The aim is to find, among 10 crystals of space group Cm, a crystal whose maximum zone-centre phonon frequency without LO shift is 603 cm⁻¹ to within 20 cm⁻¹. The maximum zone-centre phonon frequency without LO shift was computed with PET-OMat-S in UPET, one candidate at a time.

From earlier calculations, the volume per atom of each candidate is known. We list these values here.

```json
[
  {"candidate": "YSc4GaN6", "volume per atom (Å³)": 11.9},
  {"candidate": "Nb3Co6CuW3", "volume per atom (Å³)": 13.4},
  {"candidate": "SbAs3Te5Se", "volume per atom (Å³)": 31.7},
  {"candidate": "CdCu4O5", "volume per atom (Å³)": 12.3},
  {"candidate": "ZrHfSi8C10", "volume per atom (Å³)": 11.5},
  {"candidate": "TiAlIn4As5P", "volume per atom (Å³)": 27.2},
  {"candidate": "Pt8Si5Ge3", "volume per atom (Å³)": 15.9},
  {"candidate": "Al2In3As2P3", "volume per atom (Å³)": 25.1},
  {"candidate": "Nb5VN3", "volume per atom (Å³)": 13.3},
  {"candidate": "Ga3In4Sb4As3", "volume per atom (Å³)": 30.7}
]
```

In earlier results for crystals of space group Cm, the volume per atom and the maximum zone-centre phonon frequency without LO shift mostly move in opposite directions, so that a larger volume per atom goes with a lower maximum zone-centre phonon frequency without LO shift. We use this to pick candidates. We started with ZrHfSi8C10, which gives 843 cm⁻¹. Since the result is too high, we moved to a larger volume per atom and calculated Al2In3As2P3 (25.1 Å³), obtaining 406 cm⁻¹. This is below the target, so we turned to Pt8Si5Ge3, whose volume per atom of 15.9 Å³ is smaller. Its result is 383 cm⁻¹. Here the rule of thumb does not hold: Pt8Si5Ge3 moves the result away from the target. Other factors besides the volume per atom evidently matter, and the search continues. Since the result is too low, we moved to a smaller volume per atom and calculated YSc4GaN6 (11.9 Å³), obtaining 603 cm⁻¹. This crystal is the one we were looking for, and the search ends here.